At which biaxial strain in the (001) plane does the mean nearest-neighbour distance of Ba4ZrHf3S2O10 (P4mm) come to 2.317 Å, within 0.002 Å? This is answered with MACE-MPA-0 in MACE. The calculations cover only the settings -1, 0, +1 and +2 %.

The first run, at 0 %, gives 2.299 Å.

The next run uses +1 % and gives 2.311 Å. This choice follows from the last result, which was too low, and from the fact that stretching a crystal usually moves its atoms apart.

The direction was right, but the step was too small. A run further on, at +2 %, gives 2.321 Å.

The best available setting is +2 %, with 2.321 Å. It is not within the tolerance of the target, 2.317 Å. The target falls between the results of the neighbouring settings +1 % and +2 %. Interpolating linearly between them gives about +1.6 %.